**Screening of crystals that contain boron for volume per atom**

The search seeks, among 11 crystals that contain boron, one with a volume per atom of 9.5 Å³ to within 0.3 Å³, calculating each candidate in turn with PBEsol in GPAW 26.7.0.

Known values of mean atomic mass for the candidates are as follows.

| candidate | structure | mean atomic mass (u) |
|---|---|---|
| Ta2B | CdI2 type | 124.2 |
| B2SbP | P-4m2 | 43.6 |
| TaB | Cmcm | 95.9 |
| Mn3W3B4 | Amm2 | 76.0 |
| BP | WC type | 20.9 |
| Nb4BTe2C | P-3m1 | 81.2 |
| Al2B2PN3 | Pm | 18.6 |
| Mn2B | I4/mcm | 40.2 |
| HfNbB4 | Immm | 52.4 |
| TaZn2BAs4 | I-4 | 77.8 |
| NbVBC | R3m | 41.7 |

Among crystals that contain boron, a higher mean atomic mass has mostly gone with a larger volume per atom in earlier results. The choice of candidates follows this rule.

The first calculation, of Mn3W3B4, yields 10.0 Å³. The value is too high. HfNbB4 is calculated next, because its mean atomic mass of 52.4 u is lower. The result is 9.4 Å³. This crystal meets the criterion, and the search concludes after two runs.